The task is to find which of 10 crystals of three elements has a density of 13.22 g/cm³, within 0.40 g/cm³. The density is calculated for one candidate at a time, with SCAN in VASP.

The following list gives the known mean atomic mass for all candidates.

| candidate | mean atomic mass (u) |
|---|---|
| Al3Sb2As (I-4m2) | 66.56 |
| MgZrO3 (P4mm) | 32.71 |
| LiAl2Pd (Heusler) | 41.83 |
| Sc2GeS (R-3m) | 48.65 |
| LaNbO4 (P-4m2) | 49.30 |
| K2PtC2 (P-3m1) | 59.46 |
| PdIrGe (P4/nmm) | 123.76 |
| EuGeN2 (P3m1) | 63.15 |
| GeSnO4 (Cmmm) | 42.56 |
| Hf5C2N3 (R-3m) | 95.85 |

Earlier results for crystals of three elements show that those with a higher mean atomic mass mostly have a higher density, and we use this to guide the choice of the next candidate.

1. We start with Sc2GeS and obtain a density of 4.19 g/cm³.
2. As this falls short, the next choice is Hf5C2N3, whose mean atomic mass of 95.85 u is higher, and its result is 13.56 g/cm³.

That is the answer: Hf5C2N3, with a value of 13.56 g/cm³, meets the target of 13.22 g/cm³, found after two runs.